**Target density of BaSrZr2O6 (Pmm2) by varying the strain along [001] under uniaxial stress**

We searched for the strain along [001] under uniaxial stress that brings the density of BaSrZr2O6 (Pmm2) to 5.86 g/cm³ within 0.01 g/cm³, using PBEsol in VASP. Runs are available only at -3, -1.5, 0, +1.5 and +3 %.

The run at +3 % comes first and gives 5.72 g/cm³.

0 % is run next, because the value is too low and stretching a crystal usually lowers its density. It gives 5.81 g/cm³.

A linear estimate from the last two runs puts the target at about -1.7 %, so we run the closest setting, -1.5 %, and get 5.86 g/cm³.

After three runs, -1.5 % gives 5.86 g/cm³, which meets the target.

Every run, listed in the order it was made:

```
strain (%)  density (g/cm³)
3                      5.72
0                      5.81
-1.5                   5.86
```